**Tuning the shortest interatomic distance of Ti (hcp) by shear strain ε_xz**

We search for the shear strain ε_xz at which the shortest interatomic distance of Ti (hcp) reaches 2.808 Å within 0.002 Å, computing each run with PBEsol in the unnamed code. We restrict the calculations to the settings 0, +0.29, +0.57, +0.86, +1.14, +1.43, +1.71 and +2 %, since the setup admits no others.

The first run, at 0 %, gives 2.843 Å. The value from the first run is too high. That run used an extreme setting, so the search moves to the one side left open and tries +0.86 %. The result is 2.822 Å. From a linear estimate through the last two points, the target lies at about +1.43 %. At the nearest setting, +1.43 %, we find 2.809 Å. The result meets the target of 2.808 Å within the tolerance, so the search stops here.